For Rh (fcc), we look for the biaxial strain in the (001) plane that brings the volume per atom to 13.588 Å³, allowing a deviation of 0.020 Å³, and we do so by running r2SCAN calculations in the unnamed code. The only settings at which we can run the calculation are -1.6, -0.8, 0, +0.8 and +1.6 %.

The search opens with a run at 0 %, which gives 13.714 Å³. We know that stretching a crystal usually gives it more volume. With the current value too high, this points us toward -0.8 %, and the run there gives 13.589 Å³. This meets the target of 13.588 Å³ within the tolerance, which brings the search to an end.